Question: at which pressure does the lattice parameter a of Ti3Al2Mo3C4 (P-3m1) reach 3.002 Å, within 0.003 Å? Answered with PET-OMat-S calculations in UPET. Only the settings 0, 4, 8 and 12 GPa are open for runs.

Initial setting 0 GPa gives 3.064 Å. The value so far is too high. Since pressure usually shortens the lattice parameters, the next setting is 4 GPa, which gives 3.041 Å. From a linear estimate, the target lies at about 10.8 GPa. Running the nearest setting, 12 GPa: 3.003 Å. That is near enough to 3.002 Å, so the search ends after three runs.